Sought is the pressure at which GaAlP2 (P3m1) has a volume per atom of 20.67 Å³, within 0.02 Å³. Calculations with PW91 in GPAW are used. Calculations can be carried out only at 0, 0.5, 1, 1.5 and 2 GPa.

The first run, at 0 GPa, gives 21.05 Å³. It is known that pressure lowers the volume per atom. With the current value too high, 0.5 GPa was therefore chosen next, and 20.92 Å³ was obtained.

Linear estimation from the last two runs gives about 1.46 GPa. The run is made at 1.5 GPa, the closest available, with the result 20.68 Å³. The target of 20.67 Å³ is thus met within the tolerance, and the search is concluded after three runs.